# Searching crystals of space group Pm-3m for one with the wanted Young's modulus

I looked for one of 12 crystals of space group Pm-3m with a Young's modulus of 266.50 GPa within 9.00 GPa, calculating the candidates one by one with PBEsol in Quantum ESPRESSO 7.5. Here are the mean nearest-neighbour distances of the candidates, as known from previous calculations:

| candidate | mean nearest-neighbour distance (Å) |
|---|---|
| Y4SeS3 | 2.76 |
| Ag3IO | 2.46 |
| KNa3Cl4 | 2.91 |
| Na4IF3 | 2.71 |
| Li4I3Cl | 2.87 |
| Ti3AlB | 2.29 |
| K4H3Br | 3.02 |
| Mg3CuO4 | 2.10 |
| Ba4SeS3 | 3.20 |
| Sc4BiSb3 | 2.92 |
| Mg4N | 2.37 |
| Li8Se3S | 2.51 |

Earlier results for crystals of space group Pm-3m show that those with a larger mean nearest-neighbour distance mostly have a lower Young's modulus, and I used that to guide the choice. Mg4N was calculated first and gave a Young's modulus of 101.05 GPa. With the result too low, I turned to Mg3CuO4, which has a smaller mean nearest-neighbour distance (2.10 Å), and obtained 264.97 GPa. This crystal fits the target, so no further candidates needed checking.